This study addressed the biaxial strain in the (0001) plane required for a minimum optical phonon frequency of 138.47 cm⁻¹ in ScInN2 (R-3m), within 0.60 cm⁻¹. The minimum optical phonon frequency was calculated with PBEsol using VASP. Only the settings -1.6, -0.8, 0, +0.8 and +1.6 % were available for the calculations.

We started at 0 % and obtained 133.04 cm⁻¹. The result fell short of the target. Since one run could not indicate the direction, a further run followed at +1.6 %, which gave 127.15 cm⁻¹. A straight line through the last two runs reached the target at about -1.48 %. The nearest available setting, -1.6 %, gave 138.46 cm⁻¹. The target of 138.47 cm⁻¹ was thus met within the tolerance, and no further runs were made.

For reference, the complete set of runs is tabulated below in the order of execution.

```
strain (%),min. optical phonon at Γ (cm⁻¹)
0,133.04
1.6,127.15
-1.6,138.46
```